Maximum zone-centre phonon frequency without LO shift across crystals that contain bromine: searching for a target value

To find which of 8 crystals that contain bromine has a maximum zone-centre phonon frequency without LO shift of 246 cm⁻¹ within 10 cm⁻¹, I calculated the maximum zone-centre phonon frequency without LO shift for one candidate at a time with PET-MAD-S 1.6 in UPET 0.3.1. Here are the volumes per atom of the candidates, taken from calculations done before:

```
candidate,volume per atom (Å³)
LiCuBrF (R3m),17.66
Cs2IBr (P4/mmm),44.57
K2GeSnBr6 (Pm),35.50
Ge4Sb2IBr (Cm),27.86
Li2CuBr3 (P-3m1),19.98
Rb2SnI4BrCl (I4mm),39.62
CsTlIBr (P4/mmm),47.80
Ag2BrCl (P4/nmm),22.93
```

What helps in picking candidates is that, for crystals that contain bromine, earlier results mostly pair a larger volume per atom with a lower maximum zone-centre phonon frequency without LO shift.

For Ge4Sb2IBr, the first one tried, the maximum zone-centre phonon frequency without LO shift is 171 cm⁻¹. That is too low, so the next candidate should have a smaller volume per atom: Li2CuBr3, with 19.98 Å³. It gives 350 cm⁻¹. Drawing a straight line through the last two points, the target sits near a volume per atom of 24.56 Å³. The closest remaining crystal is Ag2BrCl, at 22.93 Å³, which gives 185 cm⁻¹. So the search ends without a hit. Going by the results so far and the rule that guided the search, the crystal we want should have a volume per atom between 19.98 Å³ and 22.93 Å³, but none of the candidates left untried falls in that window. The closest we got was Ag2BrCl's, at 185 cm⁻¹, after three runs.